At which biaxial strain in the (111) plane does the net spin moment per atom of MnSi (P2_13) reach 0.62 μB, within 0.03 μB? I answer this question with LDA calculations in CP2K 2026.2. Before these calculations, I relaxed the crystal structures with PBE. For this question, I am limited to 0, +1, +2 and +3 %.

At 0 % the calculation gives 0.50 μB. My first run used a setting at the end of the range, and its value came out too low. Only settings on one side remain, so I try +1 % next, which gives 0.51 μB. The last step went the right way but not far enough, so I go further, to +2 %. It gives 0.53 μB. Going in the same direction, I try +3 % next, since the last step did not go far enough. It gives 0.69 μB. The search ends without a match. +2 % and +3 % are neighbouring settings whose results bracket 0.62 μB, yet both miss the tolerance. I report +3 % as the closest, at 0.69 μB, and a linear interpolation puts the target near +2.6 %.